Question: at which shear strain between [001] and [110] does the minimum optical phonon frequency of TiH2 (I4/mmm) reach 1123.5 cm⁻¹, within 1.0 cm⁻¹? Answered with PBEsol calculations in the unnamed code. Runs are limited to 0, +1.12, +2.25 and +3.38 %.

Starting at 0 %, the result is 1143.8 cm⁻¹. With the first run at one end of the range and its value too high, there is only one direction left to search. +1.12 % comes next and yields 1140.9 cm⁻¹. Not far enough yet. +3.38 %, further on, yields 1123.6 cm⁻¹. This is within the tolerance, so the search ends.